For Zn2TeS (P3m1), we look for the pressure at which the lattice parameter a equals 4.0095 Å within 0.0020 Å. Each run uses PET-OMat-S+D3(BJ) in UPET 0.3.1. The setting must come from the list 0, 0.5, 1 and 2 GPa, as these are the only values at which a run is possible.

We begin at 1 GPa and obtain 4.0318 Å.
So far the value is too high. Given that pressure usually shortens the lattice parameters, the search turns to 2 GPa, where the calculation yields 4.0085 Å.
The value falls within the tolerance, which concludes the search.